**Strain along [100] under uniaxial stress and the volume per atom of SrHfO3 (Imma)**

Target: a volume per atom of 13.702 Å³ (within 0.007 Å³) for SrHfO3 (Imma). The strain along [100] under uniaxial stress is varied and each setting is calculated with PET-MAD-S 1.6 in UPET 0.3.1. Calculations are available only at -1, -0.5, 0, +0.5 and +1 %.

The search begins at 0 % with a result of 13.663 Å³. The value so far is too low. Since stretching a crystal usually gives it more volume, the next run uses +1 %, which gives 13.737 Å³. The last two results, joined by a straight line, point to about +0.53 %. At +0.5 %, the nearest setting, the result is 13.700 Å³. The result lies within the tolerance, and the search stops here.

In the following table, the runs are listed in the order in which they were carried out.

```
strain (%)  volume per atom (Å³)
0                         13.663
1                         13.737
0.5                       13.700
```